Which of 11 crystals that contain copper has an elastic constant C12 of 54.28 GPa, within 2.00 GPa? The elastic constant C12 is calculated for one candidate at a time with PET-MAD-S 1.6 in UPET 0.3.1. Earlier calculations give the formation energy of each candidate, as listed below.

```
candidate,structure,formation energy (eV/atom)
InCuSn2P4,I-4,-0.184
InCuSn,R-3m,-0.010
In2CuPS2,I-4m2,-0.554
TaCu,P4/nmm,0.083
CuAuSn2,R3,-0.053
CuAg3I4,P-43m,-0.387
InCuSe2,P3m1,-0.495
Al3Cu,Cu3Au type,-0.064
CuHg,CsCl type,0.189
MgCu2SnTe4,I-4,-0.396
LiCu2SbS4,I-42m,-0.567
```

In earlier results for crystals that contain copper, formation energy and elastic constant C12 have mostly risen together, a higher formation energy going with a higher elastic constant C12. This helps decide which candidate to try. The first candidate is In2CuPS2, with an elastic constant C12 of 34.14 GPa. The result is below the target. The next candidate, MgCu2SnTe4, has a higher formation energy of -0.396 eV/atom and gives 38.77 GPa. Joining the last two results with a straight line points to a formation energy of roughly 0.133 eV/atom. Of those left, TaCu, at 0.083 eV/atom, is nearest. It gives 193.25 GPa. On a straight line through the two latest results, the target corresponds to a formation energy near -0.348 eV/atom. Next is CuAg3I4, the closest of those left at -0.387 eV/atom. It gives 28.99 GPa. That is too low, so a crystal with a higher formation energy comes next: InCuSn2P4, whose formation energy is -0.184 eV/atom. It gives 54.48 GPa. That matches the target of 54.28 GPa, and the search stops with this crystal.